Calculations with r2SCAN+rVV10 in VASP are used to find the biaxial strain in the (001) plane at which SiGeSn2 (P-4m2) has a density of 5.067 g/cm³, to within 0.006 g/cm³. Calculations are available for -1, -0.5, 0, +0.5 and +1 % only.

At 0 %, the first run yields 5.051 g/cm³. The result is too low, and stretching a crystal usually lowers its density. The next setting is therefore -1 %, for which 5.109 g/cm³ is obtained. A linear estimate from the last two runs places the target at about -0.28 %, so the nearest available setting, -0.5 %, is used. It gives 5.080 g/cm³. The results for the neighbouring settings -0.5 % and 0 % bracket the target of 5.067 g/cm³, and no setting in between is available. Neither is within the tolerance. -0.5 % is closest, with 5.080 g/cm³. By linear interpolation the target corresponds to about -0.28 %.

The table below gives every run in the order performed.

| strain (%) | density (g/cm³) |
|---|---|
| 0 | 5.051 |
| -1 | 5.109 |
| -0.5 | 5.080 |